## Selection of a crystal by net spin moment per atom from crystals of the CsCl type

One candidate at a time, HSE06 calculations in the unnamed plane-wave code give the net spin moment per atom of 9 crystals of the CsCl type, until one reaches 1.0 μB within 0.1 μB.

Earlier calculations provide the densities of states near the Fermi level below for the candidates.

```
candidate  DOS within 0.2 eV of the Fermi level (states/eV per atom)
CoSi                                                            0.10
CoNi                                                            0.64
ZrCo                                                            0.35
MnCo                                                            0.82
VPt                                                             0.77
FeCo                                                            0.14
CoMo                                                            0.56
VCo                                                             0.23
VRh                                                             0.53
```

For crystals of the CsCl type, earlier results show densities of states near the Fermi level and net spin moments per atom rising together in most cases, and the choice of candidates follows this. The search begins with CoMo, at 1.2 μB. The value is above the target. A candidate with a lower density of states near the Fermi level, VRh at 0.53 states/eV per atom, gives 1.0 μB. The result meets the target of 1.0 μB within tolerance, and the search ends with this crystal after two runs.